At which thickness of a film with (10-10) faces does the band gap of ZnS (wurtzite) come to 2.426 eV, within 0.006 eV? Calculations with PBE in GPAW answer the question. Before these calculations, we relax all crystal structures with PBEsol. The data set contains runs at 6.6, 9.8, 13.1 and 16.4 Å only.

The first run, at 16.4 Å, gives 2.299 eV.

The search opens at the extreme setting, and the result falls short of the target. Settings on one side are all that is left, and the next run, at 9.8 Å, yields 2.350 eV.

The last step goes the right way but not far enough, so the next run moves on to 6.6 Å. It gives 2.429 eV.

This value falls within the tolerance of the target, so the search ends here after three runs.